The target is a bulk modulus of 89.97 GPa, within 5.00 GPa. There are 10 crystals of space group P1 to choose from. Each is calculated in turn with PET-MAD-S 1.6 in UPET.

Earlier calculations give the volume per atom of each candidate. The table lists these values.

| candidate | volume per atom (Å³) |
|---|---|
| AlGaCu2SeS3 | 19.2 |
| ZrHfTi2S8 | 18.7 |
| AlInCu2SeS3 | 20.5 |
| W2MoSi5Ge | 13.5 |
| Al5Ga3P4N4 | 15.0 |
| Si2Sn2Se7S | 28.6 |
| AlTlCu2SeS3 | 21.0 |
| Sc4AlGa2BN8 | 10.8 |
| Si8GeSnC10 | 11.0 |
| Ga6AsP4N | 18.9 |

Among crystals of space group P1, a larger volume per atom mostly goes with a lower bulk modulus. This follows from earlier results and guides the search.

First, Si2Sn2Se7S is calculated. The result is 20.72 GPa.

Too low. A crystal with a smaller volume per atom is next. AlTlCu2SeS3 has 21.0 Å³ and gives 69.53 GPa.

By a linear estimate, the target needs a volume per atom of about 17.8 Å³. Among the remaining crystals, ZrHfTi2S8 is closest at 18.7 Å³. Its result is 96.43 GPa.

A straight line through the last two results puts the target at a volume per atom of about 19.3 Å³. Of the candidates left, AlGaCu2SeS3 comes nearest, with 19.2 Å³. It gives 75.39 GPa.

Since the value is too low, we move to a smaller volume per atom. The candidate is Ga6AsP4N (18.9 Å³), which gives 86.91 GPa.

This crystal meets the target. The search took five runs.